### HfO2 (rutile): finding the biaxial strain in the (001) plane that gives a chosen density

The task is to find the biaxial strain in the (001) plane that gives HfO2 (rutile) a density of 9.045 g/cm³, to within 0.030 g/cm³. The density is calculated with PBE in VASP. Calculations can be run only at the settings -2, -1, 0, +1 and +2 %.

The first run, at -2 %, gives 9.434 g/cm³. The value so far is too high. It is known that stretching a crystal usually lowers its density. The next setting is therefore -1 %, on the side this points to. It gives 9.307 g/cm³. By a linear estimate, the target lies at about +1.1 %. The closest setting we can use is +1 %, which gives 9.054 g/cm³. This lies within the tolerance. The search ends here.